# Target ionisation energy for BN (wurtzite) and the thickness of a film with (11-20) faces that gets there

The question is at what thickness of a film with (11-20) faces the ionisation energy of BN (wurtzite) reaches 6.568 eV, to within 0.007 eV. It is answered by calculations with PBE in VASP. Only 5.1, 7.7, 10.2 and 12.8 Å are on offer as run settings.

We begin at 10.2 Å, which gives 6.696 eV. As the value is too high and a single run gives no direction, the next run is at 12.8 Å. It comes out at 6.709 eV. The change was in the wrong direction, so 7.7 Å, on the opposite side, is tried next. It gives 6.626 eV. Going the right way, though not yet far enough. At 5.1 Å the result is 6.563 eV. That is within the tolerance of the target, so the search stops here after four runs.